Our goal is a change in volume per atom of 5.153 %, within 0.060 %, and the candidates are 10 point defects in crystals that contain titanium. Each is calculated separately with HSEsol using the unnamed code.

Each candidate's distance to the site's neighbours is available from earlier calculations, and the table that follows sets these values side by side.

```
candidate,crystal structure,defect,mean distance to neighbours (Å)
TiPt3,P6_3/mmc,"Pd-doped, cell of 32 atoms",2.741
Ti5Sn3,P6_3/mcm,"Al-doped, cell of 32 atoms",2.812
Ti2N,I4_1/amd,5% V,1.989
TiC,rock salt,"Nb-doped, cell of 54 atoms",2.164
TiS,NiAs type,"V-doped, cell of 36 atoms",2.412
Ti2AlC,P6_3/mmc,12.5% Sn,2.961
TiAl3,Cu3Au type,"Ge-doped, cell of 32 atoms",2.779
TiIr3,Cu3Au type,"Nb-doped, cell of 32 atoms",2.708
Ti2Rh,I4/mmm,"Ta-doped, cell of 27 atoms",2.873
Ti,hcp,5.56% Sr,3.024
```

Since earlier results for point defects in crystals that contain titanium show that a larger distance to the site's neighbours mostly goes with a larger change in volume per atom, the distance to the site's neighbours of each candidate serves as a guide in choosing which one to try.

The search begins with Ti2N with 5% V, which yields -0.840 %. That result is too low, so a crystal with a larger distance to the site's neighbours comes next: Ti with 5.56% Sr, whose distance to the site's neighbours is 3.024 Å. It gives 5.126 %. Because this result meets the target of 5.153 % within the tolerance, this crystal is the one the search was after.